### The density of states near the Fermi level of Ti (P6/mmm) as a function of thickness of a film with (0001) faces

For Ti (P6/mmm), the task is to locate the thickness of a film with (0001) faces that gives a density of states near the Fermi level of 1.19 states/eV per atom, with a tolerance of 0.02 states/eV per atom. The runs are done with PBEsol in VASP. We cannot choose the setting freely, because runs are possible only at 7.5, 10.3, 13 and 15.8 Å.

At 7.5 Å, the starting point, the result is 1.54 states/eV per atom. Since the first run, made at the end of the range, gave a value that was too high, every setting that could lower it lies on the same side. We take 13 Å next and find 1.28 states/eV per atom.

That step was not large enough, although the direction was correct. At 15.8 Å, further along, the result is 1.18 states/eV per atom. This result is close enough to the target of 1.19 states/eV per atom, and the search stops after three runs.